Target: an effective electron mass of 0.572 mₑ, within 0.020 mₑ. Candidates: 16 crystals that contain potassium. Method: SCAN in VASP, one candidate per run. Structural relaxation was done in advance, with r2SCAN. Known values of the minimum direct gap, from previous calculations, for all candidates:

```
candidate   structure  minimum direct gap (eV)
K4ZnAsP           R3m                     1.24
K2SeBr6         Fm-3m                     2.25
K2SnF6          Fm-3m                     6.36
KBe2BH2O3         R32                     5.56
KBe2BO3F2         R32                     6.91
K2SnAs2          Ibam                     1.38
K3NaSe2O8       P-3m1                     4.51
KBe2BCl2O3        R32                     6.34
KLaHf2O6         Amm2                     4.27
KHf2BiO6         Amm2                     4.25
K2TaSbO6       P4/mmm                     1.95
K4MgAsP           R3m                     0.88
KBe2BBr2O3        R32                     5.45
K4BeAsP           R3m                     1.40
K4CdAsP           R3m                     1.12
K2SnCl6         Fm-3m                     2.90
```

The choice of the next candidate follows a trend from earlier results for crystals that contain potassium: where the minimum direct gap is larger, the effective electron mass is mostly larger as well.

First, KBe2BBr2O3 is calculated. Result: 0.427 mₑ. The result falls short of the target. Next comes KBe2BO3F2, whose minimum direct gap is larger at 6.91 eV. Result: 0.580 mₑ. The crystal meets the criterion, so no further candidate is needed. Total: two runs.